## Locating a target maximum zone-centre phonon frequency without LO shift among crystals that contain germanium

The aim was to find which of 9 crystals that contain germanium has a maximum zone-centre phonon frequency without LO shift of 724.1 cm⁻¹ to within 30.0 cm⁻¹. Candidates were calculated one after another with UPET at the PET-OMat-S level.

The mean nearest-neighbour distance of each candidate, as known from earlier calculations, is listed in the following table.

```
candidate          structure  mean nearest-neighbour distance (Å)
LiGeBO4                  I-4                                1.603
GeSn                   I-4m2                                2.884
HfSi3Ge2C2                Pm                                2.072
MnNiGeSn               F-43m                                2.779
GeSnO3      cubic perovskite                                2.197
Mn2FeGe                 Ama2                                2.488
Si2GeSnC2                 Cm                                2.031
Au4GePbP4               Amm2                                2.385
Pt4Si3Ge                 R3m                                2.506
```

Candidates were selected with the help of earlier results for crystals that contain germanium, which show that a larger mean nearest-neighbour distance mostly coincides with a lower maximum zone-centre phonon frequency without LO shift. The first candidate was LiGeBO4, for which a maximum zone-centre phonon frequency without LO shift of 893.4 cm⁻¹ was obtained. A crystal with a larger mean nearest-neighbour distance was required, since the result was too high. For Si2GeSnC2, with 2.031 Å, the calculation yielded 754.0 cm⁻¹. With this value, the crystal sought was found, and no further candidates were examined.